**Finding a target density of states near the Fermi level among crystals that contain cobalt**

This memo tracks a search through 16 crystals that contain cobalt for a density of states near the Fermi level of 0.91 states/eV per atom, within 0.04 states/eV per atom. Each candidate is run separately with WC in SIESTA. Structural relaxation was done separately and earlier, with PBEsol. For reference, the known values of mean atomic mass are:

| candidate | structure | mean atomic mass (u) |
|---|---|---|
| Sr2CoNiO6 | P4/mmm | 38.89 |
| Li2Mg4CoAu | R-3m | 45.88 |
| CoRu | P3m1 | 80.00 |
| HfCo2Si2 | I4/mmm | 70.51 |
| ScMnCo | Imma | 52.94 |
| AlCo2Cu2 | Imm2 | 54.39 |
| MnCoGe | P6_3/mmc | 62.17 |
| SrCoNO2 | P4/mmm | 38.51 |
| MnFe2Co | P4/mmm | 56.39 |
| MnCo2Ni2Pt3 | P4mm | 109.43 |
| Co2NiSi6 | I4/mmm | 38.34 |
| Co3Rh | P-6m2 | 69.93 |
| Fe2CoPtB2 | Cm | 64.55 |
| MnCo | WC type | 56.94 |
| MnCo2Si | Heusler | 50.22 |
| Co3Pd2RuSi3 | Amm2 | 63.88 |

Earlier results for crystals that contain cobalt show that a higher mean atomic mass mostly goes with a higher density of states near the Fermi level. We use that to guide the choice. First up is Li2Mg4CoAu, with a density of states near the Fermi level of 0.53 states/eV per atom. Since the value is too low, we try Co3Rh, which has a higher mean atomic mass of 69.93 u. Result: 1.06 states/eV per atom. A linear estimate from the last two points lands at about 63.12 u for mean atomic mass. The closest remaining candidate is Co3Pd2RuSi3 (63.88 u), which gives 0.87 states/eV per atom. This is the crystal we were looking for, so the search stops after three runs.